# Selecting from crystals of space group C2/m that contain oxygen by their band gap

Using r2SCAN in the unnamed code, we calculate the band gap of 15 crystals of space group C2/m that contain oxygen one at a time until one comes to 5.6 eV, within 0.2 eV.

Earlier calculations provide the mean nearest-neighbour distance of every candidate. We collect them in the following table.

```
candidate,mean nearest-neighbour distance (Å)
Ba2PbBiO6,2.2854
Y2Si2O7,1.7403
SiSn3O8,1.8974
Al2Ga2SiO8,1.7716
AlIn2Cu3O6,1.9020
HfSi3O8,1.8048
MgSiO3,1.6955
Cd2As2O7,1.7811
LiCrO2,2.0184
Sr2Nb2O7,1.9632
ScZn2Al2InO8,1.9618
ZnSnO3,1.9587
ZnCuO2,2.0952
Mg2TiGeO6,1.9422
Bi4SbIO4,2.4728
```

Previous results for crystals of space group C2/m that contain oxygen point to a simple trend, in which those with a larger mean nearest-neighbour distance mostly have a smaller band gap. The choice of candidates follows this trend.

Bi4SbIO4 goes first, with a band gap of 0.0 eV. The result is below the target, so we pick a crystal with a smaller mean nearest-neighbour distance. SiSn3O8, at 1.8974 Å, gives 2.2 eV. The value is too low. MgSiO3 has a smaller mean nearest-neighbour distance, namely 1.6955 Å, so it comes next, giving 5.5 eV. The value agrees with the target within the tolerance, and the search is complete after three runs.